## Finding the thickness of a film with (110) faces that gives GaP (zinc blende) a chosen ionisation energy

For GaP (zinc blende), the ionisation energy depends on the thickness of a film with (110) faces. We look for the setting that gives 5.82 eV, within 0.01 eV, using HSE06@PBE in GPAW 26.7.0. These results rest on structures relaxed with PBE, which is another method than the one used here. The choice is restricted. Runs are possible at 3.9, 5.8, 7.8 and 9.7 Å, and not at values in between.

We start at 9.7 Å. The result is 5.77 eV. The opening run, at one extreme of the settings, fell short of the target. Because of this, only settings on one side are left. We try 5.8 Å next and obtain 5.85 eV. Since the target falls between the values at 5.8 Å and 9.7 Å, we try 7.8 Å, a setting in between. The result is 5.82 eV. The result lies within the tolerance, so no further runs are needed.